### Search over share of P replaced by Sb for a chosen transverse speed of sound of GaB3P4 (P-43m)

At which share of P replaced by Sb does the transverse speed of sound of GaB3P4 (P-43m) come to 3.145 km/s, within 0.090 km/s? The search answers this with MACE-MPA-0 calculations in MACE. Calculations are available only at 0, 25, 75 and 100 %.

A first calculation at 0 % yields 4.239 km/s. A value that is too high came from the first run. That run used a setting at the end of the range. The remaining candidates all lie on one side. 75 % comes next. The result is 2.546 km/s.

The last two runs define a straight line. It meets the target at about 48 %. The next run is at 25 %, the nearest available setting, and gives 3.093 km/s. This is within the tolerance. The search ends here.